Target: a mean nearest-neighbour distance of 1.755 Å within 0.001 Å for LiPN2 (I-42d). Variable: strain along [100] under uniaxial stress. Calculations: r2SCAN, VASP. Only the settings -1, 0, +1 and +2 % are available for calculation.

First run, at 0 %: 1.749 Å.

Result so far: too low. Known relation: stretching a crystal usually moves its atoms apart. Next setting accordingly: +1 %. Value: 1.752 Å.

By a straight line through the last two points, the target lies at about +2.0 %. Next run at +2 %, the nearest possible setting, gives 1.756 Å.

This is close enough to the target, and the search ends here after three runs.